The aim here is to find the share of S replaced by Te at which the mean nearest-neighbour distance of WS2 (R3m) reaches 2.431 Å, within 0.020 Å. Calculations with rVV10 in the unnamed plane-wave code provide the answer. Runs are available at 0, 33.3, 66.7, 83.3 and 100 % and at no other settings.

At 66.7 %, the opening run comes out at 2.584 Å. Too high, then. With just one result there is no telling which way to turn, so the search tries 33.3 % next and obtains 2.511 Å. That moved in the right direction without quite getting there, and a run further on at 0 % gives 2.440 Å. With that, the target of 2.431 Å is met within the tolerance, and three runs turned out to be enough.